## How the change in volume per atom of AlFeBi2O6 (P4/mmm) responds to pressure

The aim is to find the pressure at which the change in volume per atom of AlFeBi2O6 (P4/mmm) reaches -1.9 %, within 0.1 %. Calculations with SevenNet-l3i5 in SevenNet answer this. Runs were possible only at the settings 1.5, 3, 4.5 and 6 GPa.

The first run, at 6 GPa, gives -3.3 %. Since the first setting lies at one end of the range, a result that is too low leaves only one side open. The search moves to 3 GPa. This run gives -1.8 %. This is close enough to the target value of -1.9 %. The search therefore ends.